For Ca3PbO (Pm-3m), the question is which pressure brings the volume per atom to 21.055 Å³ within 0.050 Å³. Calculations with PET-OMAD-S in UPET were used to find out. The calculations were limited to the settings 0, 1, 2 and 3 GPa. Any answer therefore refers to one of these values rather than to a point in between.

The first run, at 1 GPa, gives 21.708 Å³.

It is known that pressure lowers the volume per atom. As the result up to this point was too high, this pointed towards 2 GPa, which gave 21.367 Å³.

A linear estimate from the last two runs puts the target at roughly 2.9 GPa, so the next run was at 3 GPa, the closest setting available. It gives 21.036 Å³.

This is within the tolerance, so the search ended here.